Here we search 9 crystals of space group P-4m2 for an effective hole mass of 0.67 mₑ, allowing 0.02 mₑ either way. Every calculation is an HSE06 run in the unnamed code, made for one candidate before moving on. The table below gives the band gap of each candidate, taken from earlier calculations.

```
candidate,band gap (eV)
Sc3AgAs2Se2,1.9
Al3AgAs2Te2,1.6
Ga3CuAs2Se2,0.9
Zn2TeSe,2.0
Al3AgAs2Se2,2.1
CuInS2,1.2
Al3AgP2Te2,1.2
Ga3AuAs2Se2,0.4
ZnSiP2,1.5
```

Earlier results for crystals of space group P-4m2 show that those with a larger band gap mostly have a larger effective hole mass. We use this to guide the choice.

The first candidate is Ga3CuAs2Se2, whose effective hole mass comes out at 0.20 mₑ. Since the value is too low, we choose Sc3AgAs2Se2, with a larger band gap of 1.9 eV, and obtain 1.02 mₑ. Drawing a straight line through the two most recent results, we expect the target near a band gap of 1.5 eV. The closest remaining candidate is ZnSiP2, at 1.5 eV, which yields 0.30 mₑ. A straight line through the last two results puts the target at a band gap of about 1.7 eV. Of the candidates left, Al3AgAs2Te2 (1.6 eV) comes nearest, and it gives 0.66 mₑ. This crystal is therefore the one we wanted, found after four runs.